## Finding a crystal with a target volume per atom among crystals of space group I-4m2

We look for a crystal among 12 crystals of space group I-4m2 with a volume per atom of 26.57 Å³, to within 0.60 Å³. Each candidate is calculated separately, using MACE-MPA-0 in MACE. We already have the mean atomic mass for all candidates, as listed here.

| candidate | mean atomic mass (u) |
|---|---|
| Al2GaAs3 | 58.08 |
| YNbSi2O8 | 30.50 |
| Ga2AgAsSe2 | 80.03 |
| ZnNiPCl | 47.62 |
| RbMg2AsSe | 57.59 |
| RbAlH4 | 19.41 |
| GaPb | 138.46 |
| Ta2Al3N3O4 | 45.74 |
| Ge2SnPb2C | 115.06 |
| Cs2INO8 | 44.56 |
| HfSi2SnO8 | 40.11 |
| YCoCuP2 | 54.67 |

To choose the next candidate, the workflow relies on earlier results for crystals of space group I-4m2: in these, a higher mean atomic mass mostly comes with a larger volume per atom. The search begins with Ga2AgAsSe2, whose volume per atom is 25.26 Å³. That is too low, so the next candidate has a higher mean atomic mass: Ge2SnPb2C, with 115.06 u. It gives 26.14 Å³. Its result is within the tolerance, so the search stops here with this crystal as the answer.